### Screening crystals that contain phosphorus for a target density

Target: a density of 3.82 g/cm³, within 0.08 g/cm³, among 10 crystals that contain phosphorus. Each candidate is calculated in turn with r2SCAN in VASP. Known values of mean atomic mass for all candidates are given in the following table.

| candidate | structure | mean atomic mass (u) |
|---|---|---|
| DyP | rock salt | 96.7 |
| K5PS4Cl2 | Amm2 | 35.5 |
| GaIn2As2P | Imm2 | 80.0 |
| Mg4PbAs2P2 | P4/mmm | 57.4 |
| CuAg3P4Se4 | Pm | 68.9 |
| Zn4SiSn3P8 | C2 | 55.8 |
| Al3Ga2In3P8 | Cm | 50.8 |
| B5As2P3 | Imm2 | 29.7 |
| Ag2SbPS6 | Cm | 56.1 |
| In3AsPN | Cm | 77.4 |

For crystals that contain phosphorus, earlier results link a higher mean atomic mass to a higher density in most cases. The choice of candidates follows that trend.

First up is CuAg3P4Se4, at 5.24 g/cm³.

That is too high, so a crystal with a lower mean atomic mass is next: Al3Ga2In3P8, with a mean atomic mass of 50.8 u. It gives 3.79 g/cm³.

Target of 3.82 g/cm³ met. This crystal is the one the search was after.